Among 8 crystals of space group P-6m2, which one has a maximum zone-centre phonon frequency without LO shift of 778.5 cm⁻¹? The tolerance is 20.0 cm⁻¹. Candidates are calculated one after another with PBE in the unnamed code.

Each candidate's mean atomic mass is already known. The table below shows these values.

```json
[
  {"candidate": "Pd2BiAs", "mean atomic mass (u)": 124},
  {"candidate": "Ta2Nb3N5", "mean atomic mass (u)": 71},
  {"candidate": "Nb4PC2S", "mean atomic mass (u)": 57},
  {"candidate": "Lu2ScAlO6", "mean atomic mass (u)": 52},
  {"candidate": "Pb6TeSe4S", "mean atomic mass (u)": 143},
  {"candidate": "ZrNbC2", "mean atomic mass (u)": 52},
  {"candidate": "HfNbC2", "mean atomic mass (u)": 74},
  {"candidate": "TiNbC2", "mean atomic mass (u)": 41}
]
```

Within crystals of space group P-6m2, the mean atomic masses and maximum zone-centre phonon frequencies without LO shift from earlier results mostly move in opposite directions. A higher mean atomic mass thus points to a lower maximum zone-centre phonon frequency without LO shift. This guides which candidate is tried next.

First, Pd2BiAs is calculated. The result is 174.4 cm⁻¹. This is too low. A crystal with a lower mean atomic mass is next: Lu2ScAlO6, with 52 u. It gives 785.2 cm⁻¹. This crystal meets the requirement. The search ends after two runs.